The aim is to identify, among 10 crystals that contain indium, one whose isotopically pure lattice thermal conductivity at 300 K equals 14.1 W/(m K) within 3.0 W/(m K). Each candidate is calculated separately in the unnamed code using PBEsol.

Each candidate is listed below with its previously known mean atomic mass.

```
candidate	mean atomic mass (u)
In5Sb3As2 (Imm2)	109
Al3InN4 (Amm2)	31
In2SbAs (Pmn2_1)	107
In2CdO4 (spinel)	58
Al5InP6 (P3m1)	36
InAlSb2 (Pmn2_1)	96
AlGaIn2P4 (P-4m2)	56
GaIn6As7 (R3m)	92
InN (R3m)	64
Al3GaInAs5 (R3m)	64
```

For crystals that contain indium, previous results show a tendency for the isotopically pure lattice thermal conductivity at 300 K to be lower where the mean atomic mass is higher. This is used to guide the search. The initial calculation, for Al3InN4, returns 80.3 W/(m K). That is too high, so the next candidate has a higher mean atomic mass: InAlSb2, at 96 u. It gives 9.3 W/(m K). A linear estimate from the two most recent results places the target near a mean atomic mass of 92 u. The closest remaining candidate is GaIn6As7 (92 u), which yields 14.3 W/(m K). With this result inside the tolerance, the crystal sought has been found after three runs.